The question is at which strain along a shortest lattice vector under uniaxial stress the ionisation energy of NaSbTeSe (single layer) reaches 4.461 eV, within 0.020 eV. Calculations with r2SCAN+D3(BJ) in GPAW are used to answer it. Structural relaxation was carried out separately, with PBEsol, before the present calculations. The accessible settings are limited to -2.4, -1.2, 0, +1.2 and +2.4 %, and the answer is therefore confined to these values.

The series began at +2.4 %, with a result of 4.866 eV.

Because the first run was made at the extreme setting and its result was too high, the search can proceed in one direction only. The run at +1.2 % followed and gave 4.781 eV.

The last two results, joined by a straight line, indicate roughly -3.3 %. At -2.4 %, the closest setting, the result was 4.411 eV.

The runs at -2.4 % and +1.2 % fall on either side of the target. The next calculation, at 0 %, gave 4.651 eV.

Since the results at -2.4 % and 0 % bracket the target, -1.2 % was chosen next. The result was 4.529 eV.

No available setting gives a result within the tolerance. The two settings on either side of the target of 4.461 eV are -2.4 % and -1.2 %, and the closer of them is -2.4 %, which gave 4.411 eV. Linear interpolation between their results indicates a setting of about -1.9 %.